Which of 11 films that contain aluminium has an electron affinity of 3.951 eV, within 0.030 eV? We calculate the electron affinity for one candidate at a time, with PBE in GPAW 26.7.0. The structures themselves were not relaxed here. That was done before, with PBEsol. The band gap of every candidate is already known from earlier calculations. Here they are.

```json
[
  {"candidate": "ScAlIn2N4(010)", "crystal structure": "–", "film": "9 Å, Al at the surface", "band gap (eV)": 0.8},
  {"candidate": "Al2Ga3Sb5(100)", "crystal structure": "Imm2", "film": "4.3 Å", "band gap (eV)": 1.2},
  {"candidate": "AlAs(110)", "crystal structure": "zinc blende", "film": "18.1 Å", "band gap (eV)": 0.9},
  {"candidate": "Al5GaSeC3S2(10-10)", "crystal structure": "–", "film": "10 Å, Ga at the surface", "band gap (eV)": 1.5},
  {"candidate": "AlGa2P2N(100)", "crystal structure": "Imm2", "film": "3.6 Å", "band gap (eV)": 1.1},
  {"candidate": "AlGaInAs3(100)", "crystal structure": "Imm2", "film": "8.2 Å", "band gap (eV)": 1.0},
  {"candidate": "InAlSb2(11-20)", "crystal structure": "R3m", "film": "11.2 Å", "band gap (eV)": 0.6},
  {"candidate": "GaAlN2(11-20)", "crystal structure": "R3m", "film": "9.4 Å", "band gap (eV)": 2.1},
  {"candidate": "AlGaSbP(11-20)", "crystal structure": "R3m", "film": "8.2 Å", "band gap (eV)": 0.9},
  {"candidate": "ScAlTeC(11-20)", "crystal structure": "R3m", "film": "15.2 Å", "band gap (eV)": 0.5},
  {"candidate": "AlGaIn2P4(010)", "crystal structure": "Cm", "film": "4.0 Å", "band gap (eV)": 2.0}
]
```

Among films that contain aluminium, a larger band gap mostly goes with a smaller electron affinity, according to earlier results. The search uses this to pick the next candidate.

1. The search begins with Al5GaSeC3S2(10-10). The calculation gives 3.448 eV.
2. That falls short. Next is ScAlTeC(11-20), whose band gap is smaller at 0.5 eV. The calculation yields 4.018 eV.
3. A linear estimate puts the ideal band gap at about 0.6 eV. Among those left, InAlSb2(11-20) is nearest with 0.6 eV. It gives 3.935 eV.

That matches the target of 3.951 eV. The search ends here, after three runs.